# Finding the strain along [010] under uniaxial stress that gives ZrTaWSi6 (P2) a target volume per atom

Using PBEsol in VASP, we looked for the strain along [010] under uniaxial stress at which the volume per atom of ZrTaWSi6 (P2) equals 14.427 Å³ to within 0.010 Å³. The settings open to us are -1.5, -0.75, 0, +0.75 and +1.5 %, and no runs are possible in between.

A first run at 0 % comes out at 14.530 Å³. Our current value is too high. Physics points the way here: stretching a crystal usually gives it more volume. Following that, we moved to −1.5 % and obtained 14.395 Å³.

Because the runs at −1.5 % and 0 % lie on either side of the target, we run at −0.75 % next and obtain 14.462 Å³. We have to stop here without a match. The settings −1.5 % and −0.75 % sit next to each other, and their results bracket the target of 14.427 Å³, but both miss it by more than the tolerance allows. The better one is −1.5 %, at 14.395 Å³, and a straight line between them crosses the target near −1.14 %.

The runs discussed so far are summarised below, from first to last.

```
strain (%)  volume per atom (Å³)
0                         14.530
−1.5                      14.395
−0.75                     14.462
```